We wanted to find the biaxial strain in the (0001) plane at which Ti4AlInC2 (P-6m2) had a mean nearest-neighbour distance of 2.323 Å, give or take 0.003 Å. For that we ran PBEsol in VASP 6.6.1. Only the settings -3, -1.5, 0, +1.5 and +3 % are admissible for the calculations.

We opened with a run at 0 %. It returned 2.306 Å. Since stretching a crystal usually moves its atoms apart, and our value was too low, we went to +1.5 % next. It came out at 2.321 Å. So we had hit the target within the tolerance and stopped.